**Finding a crystal among crystals that contain aluminium that has the wanted band gap**

To find a band gap of 1.61 eV within 0.10 eV among 11 crystals that contain aluminium, we calculated the candidates one at a time with PBE in the unnamed code.

Earlier calculations give the formation energy of each candidate, listed below.

| candidate | structure | formation energy (eV/atom) |
|---|---|---|
| Zr3TiZnAl3 | Pm | -0.37 |
| Al3In2N5 | R-3m | -0.44 |
| YAl6InO12 | P1 | -2.79 |
| Y2Al5In | I4/mmm | -0.40 |
| AlGa2As3 | Imm2 | -0.40 |
| AlGaIn2N4 | I-4 | -0.36 |
| Mn4Al4CoNi3Si4 | P-43m | -0.42 |
| Ba3Al2Si2 | Immm | -0.38 |
| Sc2AlGa3N6 | Cm | -0.75 |
| MgAlAu2 | P6_3/mmc | -0.52 |
| Ca2Al7GaO14 | P1 | -2.91 |

Earlier results for crystals that contain aluminium show that those with a higher formation energy mostly have a smaller band gap. This helps decide which candidate to try next. A first calculation for Al3In2N5 gives a band gap of 2.10 eV. Since that is too high, we pick Zr3TiZnAl3, whose formation energy is higher at -0.37 eV/atom. Its result is 0.00 eV. Too low. We move to a lower formation energy and try Mn4Al4CoNi3Si4 (-0.42 eV/atom), which gives 0.00 eV. We stopped here without finding a suitable crystal. Judging by the data collected and the rule that guided the choices, a formation energy from -0.44 eV/atom to -0.42 eV/atom is what's needed. None of the candidates not yet computed sits in that window. The best we got was 2.10 eV, for Al3In2N5.